## The density of AlGa2P3 (I-4m2) as a function of pressure

The aim was to find the pressure at which the density of AlGa2P3 (I-4m2) came to 3.28 g/cm³, within 0.02 g/cm³. The runs used GFN1-xTB in tblite 0.8.0. Only a fixed set of settings was available for the simulations: 0, 2, 4 and 8 GPa.

The first run, at 0 GPa, gave 3.25 g/cm³. With the current value too low, the search drew on a basic fact: pressure raises the density. Following it, the next run was made at 2 GPa and gave 3.34 g/cm³. The target of 3.28 g/cm³ lay between the results for 0 GPa and 2 GPa, two neighbouring settings, but neither came within the tolerance. The closer of the two was 0 GPa, at 3.25 g/cm³. A straight line between the two results reached the target at about 0.7 GPa.